Search over biaxial strain in the (001) plane for the in-plane stress of Cs2SnCl6 (Fm-3m)

Goal: find the biaxial strain in the (001) plane at which the in-plane stress of Cs2SnCl6 (Fm-3m) reaches 0.104 GPa, within 0.020 GPa. Calculated with r2SCAN in VASP. Settings are limited to -1, -0.5, +0.5 and +1 %. Other values cannot be run.

At +1 % the value is 0.182 GPa. Value too high at this point. More stretching needs more tensile stress, so we try -0.5 % next. The run gives -0.101 GPa. A line through the last two points hits the target near +0.59 %. Closest option is +0.5 %. Got 0.095 GPa. This is within the tolerance of the target. The search ends.